Candidate search for a given band gap among crystals that contain tellurium

Search among 11 crystals that contain tellurium for a band gap of 0.952 eV, within 0.100 eV. Method: HSE06 in VASP, one candidate per run. All crystal structures come from a prior relaxation with r2SCAN.

Candidates and their known mean atomic mass:

| candidate | structure | mean atomic mass (u) |
|---|---|---|
| Cd8Te3Se4S | P3m1 | 101.9 |
| GeBi2Te4 | I-4m2 | 143.0 |
| Sr2NiTeO6 | I4/m | 45.8 |
| Cd5Te4Se | I-4m2 | 115.1 |
| Cr2SbTe | P-6m2 | 88.3 |
| BiTe | rock salt | 168.3 |
| Cu2GeTe3 | Imm2 | 97.1 |
| Li2HfTeO6 | R3 | 41.6 |
| MgZn2Te3 | Cmc2_1 | 89.6 |
| HfTe | NiAs type | 153.0 |
| Ge5Te3Se2 | R-3m | 90.4 |

For crystals that contain tellurium, earlier results indicate that band gaps mostly fall as mean atomic masses rise. Candidates are chosen accordingly.

Starting with MgZn2Te3, the calculation gives 2.499 eV. Above target. Cd5Te4Se, whose mean atomic mass is higher at 115.1 u, gives 1.389 eV. A candidate with a higher mean atomic mass should bring the value down. The next one is GeBi2Te4, whose mean atomic mass is 143.0 u, and it gives 0.207 eV. Outcome: no match. Expected mean atomic mass: 115.1 u to 143.0 u, based on results to date and the rule guiding the search. Untried candidates in this interval: none. Closest: Cd5Te4Se, at 1.389 eV. Total: three runs.